Adjusting pressure to reach a set lattice parameter a in ZnGa2Ni (P-3m1)

For ZnGa2Ni (P-3m1), the pressure was sought at which the lattice parameter a equalled 3.793 Å to within 0.006 Å. The runs used AM05 in VASP 6.6.1. Runs were possible only at the following settings: 0, 2, 4 and 6 GPa.

A first calculation was made at 0 GPa. The result was 3.845 Å. The run left the value too high. As pressure usually shortens the lattice parameters, the setting was moved to 4 GPa, and the result was 3.779 Å. Because the target lay between the results for 0 GPa and 4 GPa, the search continued at 2 GPa. This gave 3.809 Å. The target of 3.793 Å fell between the results of 2 GPa and 4 GPa, two neighbouring settings, and neither result was within the tolerance. The search therefore ended without a match. Of the two, 4 GPa came closest, with 3.779 Å. Interpolating linearly between the two results gave an estimate of about 3.1 GPa for the target.

The complete set of runs, in the order they were submitted, is given in the table that follows.

```
pressure (GPa),a (Å)
0,3.845
4,3.779
2,3.809
```